## Searching over biaxial strain in the (001) plane for a target mean nearest-neighbour distance in ZrWGe4 (P2)

Using PET-MAD-S 1.6 in UPET 0.3.1, I searched for the biaxial strain in the (001) plane that brings the mean nearest-neighbour distance of ZrWGe4 (P2) to 2.6677 Å, within 0.0010 Å. The available settings are 0, +0.5, +1 and +1.5 %. No runs are possible between or beyond these values.

I began with a run at +1 % and got 2.6760 Å. At this point the result was too high. It is known that stretching a crystal usually moves its atoms apart, and that told me which side to search on. The next setting was 0 %, with a result of 2.6598 Å. A straight line through the last two runs reaches the target at about +0.49 %. The nearest setting available is +0.5 %, and it gave 2.6680 Å. Since this lies within the tolerance, no further runs were needed. The search took three runs in total.